The question for SnO2 (rutile) is at which biaxial strain in the (001) plane its band gap reaches 0.788 eV, within 0.020 eV. We are answering it with PBEsol calculations in Quantum ESPRESSO. Runs are only possible at -1.5, 0, +1.5 and +3 %.

Starting from 0 %, we get 0.917 eV. That is too high, and one run doesn't tell us which way to go, so we tried -1.5 % next. It gives 1.054 eV. A linear estimate from the last two runs points to about +1.4 %. The nearest available setting is +1.5 %, and it gives 0.793 eV. That is within the tolerance, so the search ends here after three runs.